Finding the biaxial strain in the plane normal to [001] that gives Na (bcc) the shortest interatomic distance we want

We now use the unnamed code and PBEsol to find out at what biaxial strain in the plane normal to [001] the shortest interatomic distance of Na (bcc) comes to 3.620 Å, allowing a tolerance of 0.003 Å. We are limited to a fixed set of settings here, namely -1.5, -0.5, 0, +2 and +3 %, so no other values can be chosen.

Starting at 0 %, we obtain 3.614 Å. At the moment the value is too low. It helps to recall that stretching a crystal usually moves its atoms apart. Following this, we choose +2 %, and the result is 3.628 Å. Between the neighbouring settings 0 % and +2 %, the result passes the target of 3.620 Å, yet neither lands within the tolerance. The search therefore ends without a match. The nearest result is 3.614 Å, for 0 %, and interpolating in a straight line puts the target at about +0.86 %.